Finding a crystal with a given Debye temperature among crystals of space group P-6m2 that contain oxygen

There are 9 crystals of space group P-6m2 that contain oxygen to choose from. The aim is a Debye temperature of 365.70 K, within 8.00 K. Candidates are calculated one after the other with r2SCAN in the unnamed code.

For each candidate, the mean nearest-neighbour distance has already been calculated. We collect these values here.

```json
[
  {"candidate": "Sc2InCuO4", "mean nearest-neighbour distance (Å)": 2.021},
  {"candidate": "ScGaIn2O6", "mean nearest-neighbour distance (Å)": 2.032},
  {"candidate": "BaSrO2", "mean nearest-neighbour distance (Å)": 2.634},
  {"candidate": "LuGaIn2O6", "mean nearest-neighbour distance (Å)": 2.065},
  {"candidate": "ScAlIn2O6", "mean nearest-neighbour distance (Å)": 2.001},
  {"candidate": "Ga2InCuO4", "mean nearest-neighbour distance (Å)": 1.972},
  {"candidate": "AlGaIn2O6", "mean nearest-neighbour distance (Å)": 1.960},
  {"candidate": "Al2InCuO4", "mean nearest-neighbour distance (Å)": 1.939},
  {"candidate": "ScAlBi2O6", "mean nearest-neighbour distance (Å)": 2.046}
]
```

We draw on earlier results for crystals of space group P-6m2 that contain oxygen. In these, a larger mean nearest-neighbour distance usually comes with a lower Debye temperature. The search is guided accordingly.

A first calculation, for Ga2InCuO4, gives a Debye temperature of 483.21 K. Too high. We move to a larger mean nearest-neighbour distance and select ScAlBi2O6, with 2.046 Å. There the value is 366.71 K. With this result the target is met. The search ends here.